We seek the biaxial strain in its plane at which TlI (single layer) attains a minimum direct gap of 4.316 eV, within 0.020 eV, using PBE0@PBE calculations in GPAW 26.7.0. Structural relaxation had been carried out in advance with r2SCAN. Calculations are, however, available only at 0, +1.5, +3 and +4.5 %, so the answer must be drawn from these settings alone.

Starting at 0 %, one obtains 4.178 eV.

+3 % is taken next, because the first run, made at the outermost setting, returned a value that was too low and so left only one direction open. The value at +3 % is 4.344 eV.

The target lies between the results at 0 % and +3 %, so the next run is at +1.5 %, between the two. It gives 4.269 eV.

Although the target of 4.316 eV is bracketed by the results for +1.5 % and +3 %, two neighbouring settings, it is not matched within the tolerance by either. The best available is +3 %, at 4.344 eV. A linear estimate places the target at about +2.4 %.